## Control of the band gap of Al4GaInN6 (P3m1) by way of the pressure

This search looks for the pressure at which the band gap of Al4GaInN6 (P3m1) equals 1.502 eV, with a tolerance of 0.005 eV. The calculations are done with PBEsol in VASP 6.6.1. No setting other than 0, 2.5, 5, 7.5 and 10 GPa is available for a run.

The first run, at 0 GPa, gives 1.414 eV.

A value too low at the extreme setting leaves settings on one side only. Of these, 2.5 GPa comes next. Its result is 1.441 eV.

By a linear estimate from the two most recent runs, the target lies at about 8.1 GPa. At 7.5 GPa, the nearest available setting, the result is 1.486 eV.

A straight line through the last two runs reaches the target at about 9.3 GPa. The nearest available setting is 10 GPa, which gives 1.505 eV.

This meets the tolerance. The search is complete.